MS2 calculations in GPAW, one candidate at a time, seek a band gap of 4.6 eV (within 0.2 eV) among 12 crystals of three elements. Already known for all candidates is the mean atomic mass:

```
candidate	structure	mean atomic mass (u)
Na4H3I	Pm-3m	27.7
Na3BrCl2	P-6m2	36.6
Mg2AgRh	Heusler	64.8
GaAl3As4	P-43m	56.3
GaB3P4	P-43m	28.3
KCaF3	cubic perovskite	27.2
Al2SbAs	P3m1	62.7
SrHfO3	cubic perovskite	62.8
LiGaC	half-Heusler	29.6
CdPbS2	P-4m2	95.9
CdSnS2	P-4m2	73.8
Ga3SbAs2	I-4m2	80.1
```

The choice is guided by earlier results for crystals of three elements: where the mean atomic mass is higher, the band gap is mostly smaller.

The search starts with GaAl3As4, whose band gap comes out as 1.5 eV.

This is too low, so a crystal with a lower mean atomic mass comes next: KCaF3, with 27.2 u. It gives 6.7 eV.

By a straight line through the last two results, the target lies at a mean atomic mass of about 39.0 u. Na3BrCl2 (36.6 u) is nearest and yields 4.7 eV.

The result is within the tolerance, and this crystal is the one sought.